**Selection among films that contain oxygen by ionisation energy**

Problem: from 13 films that contain oxygen, find a crystal with an ionisation energy of 3.984 eV (tolerance 0.200 eV). The ionisation energy is computed with optB88-vdW in SIESTA for one candidate at a time.

The table below gives the mean nearest-neighbour distance of every candidate, taken from earlier calculations.

```
candidate	crystal structure	film	mean nearest-neighbour distance (Å)
Cd2SnO4(010)	Pbam	5.1 Å	2.1364
HfO2(010)	P2_12_12	7.7 Å	2.0080
SiO2(100)	P4_2/mnm	4.2 Å	1.7183
SrCaPdO3(001)	–	13 Å, Ca at the surface	2.1675
Rh2O3(0001)	R-3c	9.2 Å	1.9972
BaSrPdO3(001)	–	13 Å, Ba at the surface	2.2249
ZrO2(001)	I4_1/amd	13.3 Å	2.0872
CuAgO(100)	P4_322	4.4 Å	1.9393
CdSnO3(100)	C2/m	5.8 Å	2.1283
MgZn3O4(10-10)	–	11 Å, Mg at the surface	1.9543
Sr2PdO3(001)	–	13 Å, Sr at the surface	2.1953
Zn3CdO4(10-10)	–	11 Å, Cd at the surface	2.0030
ZnO(10-10)	–	11 Å, Zn at the surface	1.9485
```

For films that contain oxygen, earlier results suggest that a larger mean nearest-neighbour distance usually comes with a lower ionisation energy, so the choice follows that trend.

The first candidate is CuAgO(100). Its ionisation energy comes out as 5.401 eV.

A candidate with a larger mean nearest-neighbour distance should bring the value down. The next one is HfO2(010), whose mean nearest-neighbour distance is 2.0080 Å, and it gives 3.857 eV.

This matches the target of 3.984 eV within the tolerance. The crystal sought has been found.